**Choosing the strain along [111] under uniaxial stress at which TiNiGe (half-Heusler) attains a required volume per atom**

For TiNiGe (half-Heusler), which strain along [111] under uniaxial stress gives a volume per atom of 14.76 Å³, within 0.01 Å³? We answer this with calculations in VASP, using SCAN. Runs are possible at 0, +0.8, +1.6 and +2.4 % and at no other settings.

We begin at +0.8 %, which gives 14.64 Å³.

The value so far is too low. Since stretching a crystal usually gives it more volume, the next setting to try is +2.4 %, which gives 14.76 Å³.

Since this is close enough to 14.76 Å³, the search ends at this point.